This section searches for the share of Ga replaced by Al that gives GaN (P4_2/mnm) a maximum zone-centre vibration frequency of 827.38 cm⁻¹, with a tolerance of 7.00 cm⁻¹. All runs use MACE-MPA-0, as implemented in MACE. Calculations are available only at 0, 25, 50, 75 and 100 %.

The first run, at 75 %, gives 792.90 cm⁻¹. The result is too low. With only one point the direction is unknown, so the next run is at 100 %, giving 825.55 cm⁻¹. This run is within the tolerance, and the search concludes after two runs.